The question addressed here is at which pressure the volume per atom of SO2 (Aea2) reaches 13.918 Å³, within 0.300 Å³, and it is answered by HSE06+D3 calculations in VASP. Calculations are available only at 0, 1.5, 3 and 6 GPa, so the answer can be given only in terms of these settings.

Starting at 0 GPa, the first run returns 18.990 Å³. The present value is too high. Given that pressure lowers the volume per atom, the appropriate step is towards 3 GPa, and the run at that setting returned 15.268 Å³. Continuing in the same direction, since the last step did not go far enough, the next run at 6 GPa gives 13.801 Å³. This falls within the tolerance around the target of 13.918 Å³, so the search closes after three runs. By interpolation between the runs, a value of exactly 13.918 Å³ corresponds to a setting of about 5.76 GPa.